Tuning the mean nearest-neighbour distance of TiSi3O8 (R-3m) by biaxial strain in the (11-20) plane

Target: a mean nearest-neighbour distance of 1.6175 Å for TiSi3O8 (R-3m), within 0.0006 Å. Variable: biaxial strain in the (11-20) plane. Method: PBEsol in VASP 6.6.1. The set of possible settings is fixed. It consists of -2.25, -1.5, -0.75 and 0 %.

First run: -0.75 %, giving 1.6260 Å. Because stretching a crystal usually moves its atoms apart and the current value is too high, the next setting to try is -1.5 %. This yields 1.6218 Å. The last two runs define a straight line. It hits the target near -2.27 %. The run at -2.25 %, the nearest setting, gives 1.6176 Å. The tolerance is met. The search stops here.